## A target density of states near the Fermi level among crystals that contain lanthanum

There are 10 crystals that contain lanthanum to choose from, and the target is a density of states near the Fermi level of 0.319 states/eV per atom, within 0.030 states/eV per atom. Each candidate gets its own rev-vdW-DF2 calculation in VASP 6.6.1.

The table below lists the mean nearest-neighbour distance of each candidate, taken from earlier calculations.

```
candidate           mean nearest-neighbour distance (Å)
LaIn (CsCl type)                                   3.40
LaNi2Sn2 (I4/mmm)                                  2.70
LaNi2As2 (I4/mmm)                                  2.54
LaCl (R-3m)                                        2.91
LaAl3Pd (I4mm)                                     2.64
La2AlCoO6 (P4/mmm)                                 2.05
LaCu2Si2 (I4/mmm)                                  2.57
LaZn3 (Cu3Au type)                                 3.14
LaZn (CsCl type)                                   3.23
LaB6 (Pm-3m)                                       1.85
```

A useful pattern holds for crystals that contain lanthanum in earlier results: a larger mean nearest-neighbour distance mostly comes with a higher density of states near the Fermi level.

The first candidate is LaIn, and its density of states near the Fermi level comes out as 0.602 states/eV per atom. Since the value is above the target, LaZn follows, its mean nearest-neighbour distance of 3.23 Å being smaller. It returns 1.049 states/eV per atom. The rule of thumb fails for LaZn, whose result moves away from the target. Something besides mean nearest-neighbour distance matters, so more candidates follow. Since the value is above the target, LaNi2As2 follows, its mean nearest-neighbour distance of 2.54 Å being smaller. It returns 0.457 states/eV per atom. Too high, then. Next is La2AlCoO6, whose mean nearest-neighbour distance of 2.05 Å is smaller, and it yields 0.309 states/eV per atom. This crystal fits, and the search ends here.